# Searching crystals with the cubic perovskite structure that contain fluorine for a chosen density

Among 9 crystals with the cubic perovskite structure that contain fluorine, which one has a density of 3.690 g/cm³ (within 0.100 g/cm³)? We compute candidates singly with LAK in VASP. The candidates and their known mean atomic masses:

| candidate | mean atomic mass (u) |
|---|---|
| TiClF3 | 28.06 |
| CsMgF3 | 42.84 |
| KMgF3 | 24.08 |
| MgAgF3 | 37.83 |
| TaClF3 | 54.68 |
| CsPbF3 | 79.42 |
| VClF3 | 28.68 |
| RbMgF3 | 33.35 |
| RbCaF3 | 36.51 |

To choose candidates, we use a trend from earlier results: among crystals with the cubic perovskite structure that contain fluorine, a higher mean atomic mass mostly comes with a higher density. CsPbF3 comes first. Its density is 5.868 g/cm³. We need a lower mean atomic mass and take CsMgF3, with 42.84 u. It returns 4.812 g/cm³. That is too high, so we take a crystal with a lower mean atomic mass: TiClF3, with 28.06 u. It gives 3.694 g/cm³. This meets the target 3.690 g/cm³, so this crystal is the one we look for. The search ends after three runs.